One by one, 9 crystals of two elements are calculated with revPBE+D3(BJ) in CP2K 2026.2, with the goal of finding a maximum zone-centre phonon frequency without LO shift of 314.9 cm⁻¹ within 30.0 cm⁻¹. The bulk modulus of every candidate is already known from earlier calculations and is collected below.

| candidate | bulk modulus (GPa) |
|---|---|
| InAs (zinc blende) | 56.38 |
| AlSb (wurtzite) | 58.00 |
| ZnO (wurtzite) | 132.19 |
| InSb (wurtzite) | 43.66 |
| GaN (wurtzite) | 181.31 |
| InSe (P6_3/mmc) | 30.50 |
| InTe (P6_3/mmc) | 26.94 |
| SiO2 (rutile) | 290.45 |
| BN (wurtzite) | 385.39 |

The choice of candidates is guided by earlier results for crystals of two elements, in which a higher bulk modulus usually came with a higher maximum zone-centre phonon frequency without LO shift.

Starting with InSb, we obtain a maximum zone-centre phonon frequency without LO shift of 182.9 cm⁻¹. As the value is too low, the next candidate should have a higher bulk modulus. For AlSb, with 58.00 GPa, the calculation gives 335.2 cm⁻¹. Since this result falls within the tolerance, this is the crystal that was sought, found after two runs.